Which of 11 crystals of space group Cmc2_1 gives a formation energy of -1.764 eV/atom? We accept results within 0.060 eV/atom. Calculations use rVV10 in the unnamed plane-wave code, one candidate at a time.

For each candidate, the volume per atom is known from earlier calculations. The table lists these values.

| candidate | volume per atom (Å³) |
|---|---|
| PNF2 | 13.66 |
| SnPbO2 | 18.82 |
| CdSnO2 | 15.86 |
| SrSnO2 | 17.55 |
| AlGaO3 | 10.33 |
| GaInSeS2 | 24.27 |
| GeSnO2 | 17.08 |
| GaInO3 | 12.95 |
| BaSnO2 | 19.71 |
| ScInTe3 | 33.87 |
| AsNF2 | 15.16 |

Among crystals of space group Cmc2_1, a larger volume per atom mostly goes with a higher formation energy. This comes from earlier results. It helps us pick the next candidate.

First up is CdSnO2, with a formation energy of -1.246 eV/atom. Since the value is too high, we look for a smaller volume per atom. AlGaO3 has 10.33 Å³. It gives -2.487 eV/atom. A straight line through the last two results puts the target at a volume per atom of about 13.55 Å³. Of the remaining candidates, PNF2 comes nearest (13.66 Å³). It gives -1.743 eV/atom. This is the crystal the search was after. It took three runs to find it.